Here the task is to find, among 13 crystals that contain aluminium, a crystal whose electronic permittivity is 9.519, with a tolerance of 0.200. Each candidate is calculated separately with PBEsol, running the unnamed code.

The table below lists the minimum direct gap of every candidate, taken from earlier calculations.

| candidate | minimum direct gap (eV) |
|---|---|
| LiAlS2 (I-42d) | 3.4 |
| ScAl2InN4 (I-4) | 2.8 |
| LiAl2AgS4 (I-4) | 2.9 |
| Li2Al2SeS3 (C2) | 3.2 |
| AlInO3 (P6_3/mmc) | 2.6 |
| ZnAlPSe (R3m) | 2.0 |
| AlBP2 (R3m) | 1.5 |
| Al2BN3 (P3m1) | 4.5 |
| Al2O3 (R-3) | 5.8 |
| Al2InAsP2 (Cm) | 1.6 |
| Sc3Al5N8 (Pm) | 3.4 |
| Sc2AlIn2N5 (R-3m) | 1.9 |
| Al5GaAs3P3 (P3m1) | 1.5 |

Earlier results for crystals that contain aluminium show that those with a larger minimum direct gap mostly have a lower electronic permittivity. I use this to guide my choice.

For ZnAlPSe, the first candidate, I find 7.793. Since the value lies below the target, I choose a crystal with a smaller minimum direct gap. This is AlBP2 (1.5 eV), which gives 9.934. A straight line through the last two results puts the target at a minimum direct gap of about 1.6 eV. Of the crystals left, Al2InAsP2 comes nearest, at 1.6 eV, and it gives 9.597. That meets the target 9.519 within the tolerance, so the search ends with this crystal.